**Dependence of the linear thermal expansion coefficient at 300 K of GaP (zinc blende) on share of Ga replaced by Al**

The question is at which share of Ga replaced by Al the linear thermal expansion coefficient at 300 K of GaP (zinc blende) reaches 2.8 ×10⁻⁶/K, within 0.1 ×10⁻⁶/K. Calculations with PET-OMAD-S in UPET 0.3.1 answer it. Calculations are available only at 0, 25, 50, 75 and 100 %, so the answer must be chosen from these settings.

The search begins at 75 % with a value of 3.3 ×10⁻⁶/K. With the value above the target and no slope available from one run, a second run is made at 25 %, giving 4.4 ×10⁻⁶/K.

A straight line through the last two runs reaches the target near 98 %. The nearest available setting, 100 %, gives 2.8 ×10⁻⁶/K. This meets the target of 2.8 ×10⁻⁶/K within the tolerance, and no further runs are needed.